Using LDA in PySCF, we calculate the electron affinity of 8 films that contain arsenic one at a time until one lies within 0.03 eV of 4.68 eV. The geometries used here come from earlier relaxations with PBEsol. Known values of the band gap from earlier calculations are given for all candidates in the table below.

```
candidate         crystal structure                    film  band gap (eV)
AlBSbAs(11-20)                 P3m1                   5.6 Å          0.166
AlIn2SbAs2(010)                Imm2                   8.7 Å          0.677
In4AsPN2(100)                     –  8 Å, As at the surface          0.866
Al2InAsP2(11-20)               P3m1                   6.0 Å          0.468
Al5As4P(100)                   Imm2                   4.0 Å          2.008
In3As2P(110)                 C222_1                  17.1 Å          0.759
Al2InAs2P(100)                I-4m2                   4.1 Å          1.544
InAs(110)               zinc blende                   6.4 Å          0.356
```

Within films that contain arsenic, earlier results show that the electron affinity is mostly smaller when the band gap is larger. Candidates are chosen with this in mind.

The first candidate is In4AsPN2(100). Its electron affinity comes out as 4.56 eV. The result falls short of the target. We pick a crystal with a smaller band gap, AlIn2SbAs2(010) at 0.677 eV, and obtain 4.19 eV. The result for AlIn2SbAs2(010) moved away from the target, against the rule of thumb. The band gap is therefore not all that counts, and the search goes on. Since the value is below the target, the next choice is InAs(110), whose band gap is smaller at 0.356 eV. The result is 4.66 eV. This crystal meets the target of 4.68 eV, and the search stops here.